So, for Zr4HfO10 (Immm), we're looking for the pressure where the lattice parameter c comes out at 17.90 Å, within 0.01 Å. Each run is an r2SCAN calculation in the unnamed plane-wave code. Our options for the calculation are 0, 3, 6 and 12 GPa. Any answer has to be one of these.

Our first run is at 0 GPa, and it returns 17.97 Å. So far the result is too high. We know that pressure usually shortens the lattice parameters. That points us to 3 GPa, which comes out at 17.90 Å. Close enough to 17.90 Å, and the search ends after two runs.